# Selecting a crystal by minimum direct gap among films that contain aluminium

Of 9 films that contain aluminium, one with a minimum direct gap of 1.6 eV, within 0.1 eV, is sought. Each candidate is calculated in turn with PBE in VASP 6.6.1.

Earlier calculations give the following values of mean nearest-neighbour distance for the candidates.

```
candidate           crystal structure    film  mean nearest-neighbour distance (Å)
Al5P4N(100)                      Imm2   3.7 Å                                 2.11
ScAlO3(11-20)                     R3c  10.2 Å                                 1.90
Al4GaAs5(100)                    Imm2   8.1 Å                                 2.46
Al2SbP(11-20)                     R3m   8.3 Å                                 2.44
Al2GaB3P3N3(10-10)               P31m  14.3 Å                                 1.74
Al2Ga2InAs5(11-20)                R3m   8.2 Å                                 2.49
GaAlN2(11-20)                    P3m1   7.9 Å                                 1.87
Sc2AlIn2N5(010)                  Imm2   9.2 Å                                 2.18
AlIn2As3(11-20)                  P3m1   6.4 Å                                 2.57
```

Among films that contain aluminium, a larger mean nearest-neighbour distance has mostly gone with a smaller minimum direct gap in earlier results. The choice of candidate follows this trend. Run 1, Sc2AlIn2N5(010): 1.0 eV. Too low. Next candidate, smaller in mean nearest-neighbour distance: ScAlO3(11-20) (1.90 Å), with 3.9 eV. A straight line through the last two results puts the target at a mean nearest-neighbour distance of about 2.12 Å. Nearest among those left: Al5P4N(100) (2.11 Å), which gives 2.5 eV. The search stops here with no crystal found for the target of 1.6 eV. By the rule of the search and the results so far, the mean nearest-neighbour distance must lie between 2.11 Å and 2.18 Å, but every untried candidate lies outside this range. The closest result was that of Sc2AlIn2N5(010), 1.0 eV. Total: three runs.